## Search among crystals that contain antimony for a set minimum direct gap

Using VASP 6.6.1 with LAK, we calculate the minimum direct gap of 10 crystals that contain antimony one by one until one comes to 3.22 eV, within 0.10 eV.

The table below lists the mean atomic mass of each candidate, which is already known:

```
candidate,mean atomic mass (u)
InBSbP (P3m1),69.6
BaSb2O6 (P-31m),53.0
TlSbO3 (R-3),74.8
Na3SbS4 (I-43m),39.9
Al3InSbAs3 (Ima2),67.8
AlGaIn2Sb3As (Amm2),95.8
Sr2AlSbO6 (Fm-3m),42.0
LiBeSb (P6_3mc),45.9
AlSb (wurtzite),74.4
CsZnSb (P-6m2),106.7
```

In earlier results for crystals that contain antimony, the mean atomic mass and the minimum direct gap mostly moved in opposite directions, with a higher mean atomic mass matching a smaller minimum direct gap. This informs which candidate comes next.

1. The first candidate is AlGaIn2Sb3As, and its minimum direct gap comes out as 0.19 eV.
2. Too low. The next choice is Sr2AlSbO6, whose mean atomic mass of 42.0 u is lower, and its result is 3.26 eV.

This is within the tolerance, so this crystal is the one sought.